Screening crystals of space group Cmmm by their maximum zone-centre phonon frequency without LO shift

The task is to find, among 12 crystals of space group Cmmm, a crystal with a maximum zone-centre phonon frequency without LO shift of 635.8 cm⁻¹, give or take 30.0 cm⁻¹. Calculations with HSE06, carried out in the unnamed plane-wave code, are made for one candidate after another.

Each candidate's volume per atom is available from earlier calculations, and the table that follows sets these values side by side.

\begin{tabular}{lr}
\hline
candidate & volume per atom (Å³) \\
\hline
LuWO4 & 12.5 \\
Ta2S5 & 24.9 \\
Al7Ru & 15.1 \\
Al7Ir & 15.1 \\
Hf2TiN & 16.4 \\
ZrHf2N & 17.7 \\
Sb4TeSO4 & 17.2 \\
Ba3Co & 48.3 \\
InWO4 & 11.9 \\
HfTi2N & 14.8 \\
AlWS4 & 18.9 \\
Ba3Ni & 50.7 \\
\hline
\end{tabular}

Among crystals of space group Cmmm, a larger volume per atom has mostly gone together with a lower maximum zone-centre phonon frequency without LO shift in earlier results, and the search uses this to decide which candidate to try.

Taking AlWS4 first, we obtain 448.8 cm⁻¹.

Because the last value is too low, the next candidate should have a smaller volume per atom. InWO4, at 11.9 Å³, is chosen and yields 840.7 cm⁻¹.

Because the last value is too high, the next candidate should have a larger volume per atom. Sb4TeSO4, at 17.2 Å³, is chosen and yields 450.0 cm⁻¹.

The linear estimate based on the two most recent results is a volume per atom of about 14.7 Å³. HfTi2N comes closest among the remaining crystals, at 14.8 Å³, and gives 654.8 cm⁻¹.

This crystal is therefore the one the search was looking for.